At which biaxial strain in the (001) plane does InAlSb2 (P-4m2) attain a mean nearest-neighbour distance of 2.726 Å, within a tolerance of 0.001 Å? Calculations with PBEsol in ABINIT 10.8.3 are used to answer this. Calculations are available only at the following settings: 0, +0.5, +1 and +1.5 %.

Starting at 0 %, the value obtained is 2.713 Å. The present value is too low. As stretching a crystal usually moves its atoms apart, the appropriate next setting is +1 %. The calculation at this setting gives 2.722 Å. The straight line through the two latest results crosses the target at about +1.44 %. Accordingly, the next run is made at +1.5 %, the closest available setting. It gives 2.727 Å. As this lies within the tolerance, the search terminates here.

A complete record of the runs described above, in the order of execution, is given below.

```
strain (%),mean nearest-neighbour distance (Å)
0,2.713
1,2.722
1.5,2.727
```